At which share of N replaced by C does the lattice parameter c of TaNbN (P31m) reach 4.958 Å, within 0.001 Å? Calculations with r2SCAN in VASP answer this. The available settings are limited to 0, 33.3, 66.7 and 100 %.

The search begins at 33.3 %, which gives 4.943 Å. This is below the target. To learn which way to go, a second run is made at 66.7 %. It gives 4.937 Å.

The last step went the wrong way. The next run is on the other side, at 0 %. It gives 4.958 Å. The run at 0 % gives 4.958 Å, which meets the target. The search took three runs.